This search targets a mean nearest-neighbour distance of 2.243 Å, within 0.020 Å, among 8 crystals that contain indium. Each candidate is calculated separately with PBE in Quantum ESPRESSO.

Known values of mean atomic mass for the candidates are as follows.

```
candidate,structure,mean atomic mass (u)
InNiAg,P6_3/mmc,93.8
ScInN2,P4/nmm,46.9
AlGaIn2P4,P3m1,56.3
GaInN2,P4/mmm,53.1
VInSnC,P3m1,74.1
GaIn5As6,Pm,91.1
ScAlInN3,Imm2,38.1
AlIn3O6,R3,46.7
```

The choice of the next candidate follows a trend seen in earlier results for crystals that contain indium: a higher mean atomic mass mostly accompanies a larger mean nearest-neighbour distance.

For AlGaIn2P4, the first candidate, the mean nearest-neighbour distance comes out as 2.448 Å. To lower the result, the search moves to a lower mean atomic mass with ScAlInN3 (38.1 u), which gives 2.140 Å. From a straight line through the latest two points, the target corresponds to a mean atomic mass of about 44.2 u. We calculate AlIn3O6 (46.7 u), the closest match, and obtain 2.015 Å. Against expectation, the value for AlIn3O6 moved away from the target, showing that mean atomic mass is not all that counts. To raise the result, the search moves to a higher mean atomic mass with GaInN2 (53.1 u), which gives 2.258 Å. With the target of 2.243 Å met, this crystal is the one sought, found after four runs.